At which pressure does the band gap of Cd2TeSe (P3m1) reach 1.100 eV, within 0.008 eV? Calculations with HSE06@PBE in GPAW answer this. Relaxation of the structures was done earlier with LDA. The calculations are limited to 0, 2, 4 and 8 GPa.

At 8 GPa, the starting value is 1.171 eV. Since the first run was already at an end of the range and came out too high, all remaining settings lie on one side. 2 GPa is next and gives 1.060 eV. From a straight line through the last two runs, the estimate is 4.2 GPa. The run at 4 GPa, nearest to it, gives 1.105 eV. The result is within tolerance, which ends the search after three runs.

In order of execution, the runs were as follows.

```
pressure (GPa)  band gap (eV)
8                       1.171
2                       1.060
4                       1.105
```